At which biaxial strain in the (100) plane does the refractive index at 589 nm of CuBSe2 (I-42d) come to 3.884, to within 0.005? This is answered here by PBEsol calculations using VASP 6.6.1. Calculations are available only at the settings -0.5, 0, +0.5 and +1 %.

The first run, at 0 %, gives 3.898. This is too high. Since one run does not show which direction to take, a second run is made at −0.5 %, giving 3.875. No available setting gives a result within the tolerance. The target of 3.884 lies between the results for −0.5 % and 0 %, which are neighbouring settings, but neither result is close enough. The closest is obtained at −0.5 %, with 3.875. A straight line between the two results reaches the target at about −0.30 %.